The task is to find the strain along [001] under uniaxial stress at which MgZn2Se3 (Imm2) has a band gap of 3.02 eV, within 0.01 eV, using GLLB-SC in GPAW 26.7.0. The structures were relaxed beforehand with r2SCAN. Calculations are available only at 0, +1.5, +3 and +4.5 %.

A first run at 0 % yields 3.07 eV. At the first setting, which lies at one end of those available, the value is too high. It follows that the next candidate is +1.5 %. This run gives 3.02 eV. The result is within the tolerance, and no further run is needed.